Calculations with PBEsol in GPAW are used to find the thickness of a film with (110) faces that brings the mean nearest-neighbour distance of MoC (zinc blende) to 1.958 Å within 0.002 Å. Only the following settings can be evaluated: 4.9, 8.2, 11.5 and 14.8 Å.

The starting point is 11.5 Å. The result there is 1.980 Å. Since the result exceeds the target and the direction is not yet known, a further run is made at 8.2 Å, giving 1.958 Å. This meets the tolerance, and the search is complete after two runs.